This search asks which share of La replaced by Y gives La3AlO6 (Cmc2_1) a lattice parameter c of 5.65 Å, with a tolerance of 0.01 Å. The answer comes from a series of calculations with SevenNet-0 in SevenNet 0.13.0. Only 0, 33.3, 66.7, 83.3 and 100 % are available as settings for the runs, and any answer must be chosen from among them.

A first run at 66.7 % gives us 5.48 Å. The value falls short of the target, but we need a second point to see the trend. At 0 % we obtain 5.65 Å. The result lies within the tolerance, which means the search is finished. Reaching 5.65 Å took two runs.